The target is a Fermi velocity of 7.377 ×10⁵ m/s for TiN (rock salt), within 0.004 ×10⁵ m/s. The setting to vary is the strain along [001] under uniaxial stress. Each run uses LDA in VASP. The available settings are -0.5, 0, +0.5 and +1 %, and no others.

The calculation at 0 % comes first. It gives 7.369 ×10⁵ m/s.
The result is too low. To find which way to go, the next run is at +1 %. It gives 7.306 ×10⁵ m/s.
The last step went the wrong way. The next run is at -0.5 %, on the other side. It gives 7.388 ×10⁵ m/s.
No setting meets the target. The settings -0.5 % and 0 % are neighbours, and 7.377 ×10⁵ m/s lies between their results. Neither is close enough. The nearest is 0 %, which gives 7.369 ×10⁵ m/s. Linear interpolation puts the target at about -0.21 %.